### Which of the crystals that contain gallium comes closest to a target formation energy?

We look for a crystal with a formation energy of -0.65 eV/atom, give or take 0.02 eV/atom, among 10 crystals that contain gallium. The calculations use r2SCAN in GPAW and are done for one candidate at a time.

Before the search, we gather the volume per atom of each candidate from earlier calculations into a table.

| candidate | volume per atom (Å³) |
|---|---|
| NaGaTeSe (P4mm) | 24.579 |
| AlGaS2 (I4/mcm) | 20.961 |
| Ga2CdGeAs4 (I-42m) | 24.019 |
| AlGa4In3As8 (Pm) | 24.881 |
| Ga2HgSe4 (I-4) | 26.212 |
| YGaP2 (P-4m2) | 25.686 |
| Ga6Sb5As (Cm) | 27.684 |
| AgGaS2 (I-42d) | 21.710 |
| GaTl3S4 (I422) | 25.277 |
| GaAgHg2Te4 (I-42m) | 32.949 |

Earlier calculations on crystals that contain gallium show that the formation energy mostly increases with the volume per atom. This rule, which we apply only to crystals that contain gallium, guides the choice. For the first candidate, Ga6Sb5As, we obtain a formation energy of -0.26 eV/atom. We are above the target, so we move to AgGaS2, with a smaller volume per atom of 21.710 Å³. Its result is -0.64 eV/atom. Since this crystal meets the target, the search is finished after two runs.